Among 8 crystals that contain magnesium, one with a transverse speed of sound of 3.174 km/s, within 0.030 km/s, is sought. Each candidate gets its own MEAM calculation in LAMMPS 22 Jul 2025. The candidates, with volume per atom as known from earlier calculations:

| candidate | structure | volume per atom (Å³) |
|---|---|---|
| MgAl | R-3m | 19.88 |
| YMg | CsCl type | 26.61 |
| Mg5Al3 | Amm2 | 20.68 |
| LiMg | CsCl type | 19.77 |
| Li5Mg3 | Cmmm | 20.05 |
| MgAl | WC type | 19.88 |
| YMg | P-6m2 | 28.48 |
| MgAl7 | P-6m2 | 17.41 |

Among crystals that contain magnesium, a larger volume per atom has mostly gone with a lower transverse speed of sound in earlier results, so that guides which candidate to try.

First candidate: MgAl (R-3m), with a transverse speed of sound of 3.322 km/s. The value lies above the target. A larger volume per atom is called for, and Mg5Al3, at 20.68 Å³, gives 3.171 km/s. This is the crystal sought, and the search ends.